The question considered here is at which biaxial strain in the (0001) plane the mean nearest-neighbour distance of Li2Fe3TeO8 (P6_3mc) reaches 1.9887 Å, to within 0.0005 Å. It is answered by calculations with MACE-MPA-0 in MACE. It should be understood that results can be obtained solely at 0, +0.75, +1.5 and +2.25 %.

The initial run is made at 0 %. It gives 1.9809 Å. The value obtained so far is too low. Since stretching a crystal usually moves its atoms apart, the next run is made at +1.5 %, which gives 1.9884 Å. It agrees with the target of 1.9887 Å within the tolerance, which concludes the search.